Search among crystals that contain oxygen for a prescribed median optical transition energy

Target: a median optical transition energy of 7.90 eV within 0.30 eV, among 10 crystals that contain oxygen. Each candidate was calculated individually with TASK using VASP. The calculations used crystal structures that had been relaxed with HSE06. Earlier calculations give the following values of the minimum direct gap for the candidates.

| candidate | minimum direct gap (eV) |
|---|---|
| Ba2TaBiO6 (C2/m) | 3.527 |
| Mg5CdO6 (P-6m2) | 3.249 |
| BaO (NiAs type) | 3.984 |
| Ca2GeO4 (I4/mmm) | 5.538 |
| Ba2SnO4 (I4/mmm) | 4.652 |
| PbTiO3 (P4mm) | 4.035 |
| Mg5ZnO6 (P-6m2) | 4.652 |
| MgSiO3 (Cmcm) | 7.610 |
| Mg5HgO6 (P-6m2) | 0.695 |
| MgSiO3 (R-3) | 8.984 |

Earlier results for crystals that contain oxygen show that those with a larger minimum direct gap mostly have a higher median optical transition energy. This trend guided the choice of candidates.

The search starts with Mg5ZnO6, which gives 13.13 eV.

This is above the target, so a crystal with a smaller minimum direct gap was chosen next: Mg5HgO6, whose minimum direct gap is 0.695 eV. It gives 8.08 eV.

This crystal meets the criterion, and the search stops here.